At which biaxial strain in the (100) plane does the in-plane stress of SiGeO4 (Cmmm) reach -5.201 GPa, within 0.700 GPa? We answer this with calculations using PET-OMAD-S in UPET. Runs are available at -1, -0.5, +0.5 and +1 % and at no other settings.

The first run, at +0.5 %, gives 3.309 GPa. A value that is too high can be corrected with some basic physics: more stretching needs more tensile stress. So we move to -0.5 %. This gives -3.416 GPa.

A linear estimate from the last two runs points to about -0.77 %. The nearest setting available is -1 %, and there the result is -7.044 GPa. The search ends without a match. The settings -1 % and -0.5 % sit next to each other, and the target of -5.201 GPa falls between their results, yet both miss the tolerance. Of the two, -0.5 % comes closest with -3.416 GPa. If we draw a straight line between the two results, it meets the target at roughly -0.75 %.